## Biaxial strain in the (001) plane required for a given mean nearest-neighbour distance in MgO (Pm-3n)

The search determines the biaxial strain in the (001) plane at which the mean nearest-neighbour distance of MgO (Pm-3n) reaches 1.9654 Å to within 0.0020 Å, using rigid-ion Morse calculations in LAMMPS 22 Jul 2025. The computed data cover only the settings -3, -2, -1 and 0 %.

A first calculation at 0 % yields 1.9965 Å. The result is too high, and because stretching a crystal usually moves its atoms apart, the correction points toward −1 %. The run there gives 1.9859 Å. By a straight line through the two latest runs, the target lies at about −2.9 %, so −3 % is next, giving 1.9659 Å. The result matches the target of 1.9654 Å within the tolerance, so the search ends after three runs.